The density of crystals that contain boron and the closest match to a target

Of 13 crystals that contain boron, one is sought whose density comes to 3.62 g/cm³, within 0.20 g/cm³. Each candidate is calculated in turn with PBEsol in VASP 6.6.1. The table lists the known mean atomic mass of every candidate.

\begin{tabular}{lrr}
\hline
candidate & structure & mean atomic mass (u) \\
\hline
Sc3Al3B2N8 & Pm & 21.8 \\
ZrHfB2 & Pmc2\_1 & 72.8 \\
Al2InBP4 & Pmm2 & 37.9 \\
B2SbP3 & Cmcm & 39.4 \\
NiB & Pnma & 34.8 \\
TaMo2B6 & R-3m & 48.6 \\
GaBAsN & Pmn2\_1 & 42.4 \\
YCo3B2 & P6/mmm & 47.9 \\
YInB2N4 & Pmmm & 35.2 \\
FePtB2 & I-4m2 & 68.1 \\
LaYB4C4 & P4/m & 31.9 \\
InBAsP & Pm & 57.9 \\
Sc4InBN6 & Cm & 32.5 \\
\hline
\end{tabular}

The search is guided by a trend seen in earlier results for crystals that contain boron: where the mean atomic mass is higher, the density is mostly higher as well. First comes Al2InBP4. Its density is 3.33 g/cm³. Since the value lies below the target, GaBAsN is chosen next for its higher mean atomic mass of 42.4 u. It yields 5.60 g/cm³. The last two results, joined by a straight line, call for a mean atomic mass near 38.5 u. Among those left, B2SbP3 (39.4 u) is closest. It gives 3.49 g/cm³. The result lies within the tolerance, so this crystal is the one sought. The search took three runs.